The aim is to identify which of 9 crystals of three elements has a minimum direct gap of 3.969 eV, within 0.100 eV. The minimum direct gap is calculated for one candidate at a time, using PBE0 in PySCF. The atomic positions and cell parameters were fixed at the result of a preceding relaxation with PBEsol. For all candidates, the mean atomic mass is available in advance. The values are as follows.

```
candidate     structure  mean atomic mass (u)
AlIn2As3           P3m1                  80.2
GaBP2              P3m1                  35.6
AlIn2Sb3           P3m1                 103.7
AlAgS2            I-42d                  49.7
B2SbAs             P3m1                  54.6
AlIn2P3            P3m1                  58.3
CaHF       half-Heusler                  20.0
Al3AsP2            P3m1                  36.3
HfSiO4             Cmmm                  45.1
```

Among crystals of three elements, a higher mean atomic mass has mostly been found together with a smaller minimum direct gap in earlier results, and the search is directed accordingly.

For AlAgS2, the first crystal considered, the calculation gives 3.542 eV. Being below the target, this result points to a crystal with a lower mean atomic mass. Al3AsP2, whose mean atomic mass is 36.3 u, gives 3.948 eV. This crystal is therefore the one sought, and the search ends after two runs.